# Uniaxial stress of Zr2CN (P4/mmm) as a function of strain along [001] under uniaxial stress

Target: a uniaxial stress of -17.22 GPa for Zr2CN (P4/mmm), to within 1.00 GPa. Variable: strain along [001] under uniaxial stress. Calculations: r2SCAN, the unnamed code. Calculations are available only at -3, -1.5, +1.5 and +3 %.

Starting at +1.5 %, the value obtained is 6.55 GPa.

The result is too high. The next setting, -3 %, was taken on the side indicated by the fact that more stretching needs more tensile stress. It gave -16.81 GPa. This satisfies the tolerance for the target value -17.22 GPa, and the search ends after two runs.